### The band gap of Sc2GeTe2Se2 (Imm2) as a function of biaxial strain in the (001) plane

The aim was to find the biaxial strain in the (001) plane at which the band gap of Sc2GeTe2Se2 (Imm2) came to 0.176 eV, within 0.010 eV. The runs used r2SCAN in GPAW. The atomic positions and cells came from an earlier relaxation with LDA. Only a fixed set of settings was available for the simulations: -3, -2, -1 and 0 %.

At 0 %, the starting point, the result was 0.466 eV. The first run had used the setting at one end of the range, and its value came out too high. That left only settings on one side, so the next run used -2 %, which gave 0.279 eV.

Drawing a straight line through the two latest results suggested about -3.1 %. The nearest setting, -3 %, gave 0.170 eV. This result fell within the tolerance, so no further runs were needed. In all, the search took three runs.

All of these runs are collected in the following table, in the order they were carried out.

| strain (%) | band gap (eV) |
|---|---|
| 0 | 0.466 |
| -2 | 0.279 |
| -3 | 0.170 |